**Biaxial strain in the (110) plane as a route to a target minimum optical phonon frequency in CuCl (zinc blende)**

Calculations with PBE in VASP are used to find at which biaxial strain in the (110) plane the minimum optical phonon frequency of CuCl (zinc blende) comes to 117.8 cm⁻¹, within 0.9 cm⁻¹. Runs could be performed at -1.5, -0.75, +0.75 and +1.5 % and at no other settings.

A first calculation at -1.5 % gives 135.1 cm⁻¹. With the first run placed at the extreme end of the range and its result too high, the search could only move in one direction. -0.75 % was therefore tried next, giving 133.4 cm⁻¹.

Going further in the same direction, a run at +0.75 % gives 125.0 cm⁻¹. Drawing a straight line through the last two results puts the target near +2.04 %, so the next run is at +1.5 %, the closest setting available. It gives 117.4 cm⁻¹. Since this is within the tolerance of the target value, the search was complete after four runs.